At which thickness of a film with (10-10) faces does GaAs (wurtzite) reach an ionisation energy of 4.907 eV, within 0.010 eV? This is determined by calculations with PBEsol in GPAW. The data set contains runs at 3.5, 6.9, 10.4 and 13.9 Å and at no other settings.

The search starts at 3.5 Å, which gives 5.322 eV. After the first run, at a boundary setting, the value exceeded the target. The search continues on the one remaining side with 10.4 Å, which yields 4.940 eV.

Continuing in the same direction, the run at 13.9 Å gives 4.905 eV. That lies within the tolerance, so no further runs are made.

Each run is given below, in the sequence in which it was carried out.

```
thickness (Å)  ionisation energy (eV)
3.5                             5.322
10.4                            4.940
13.9                            4.905
```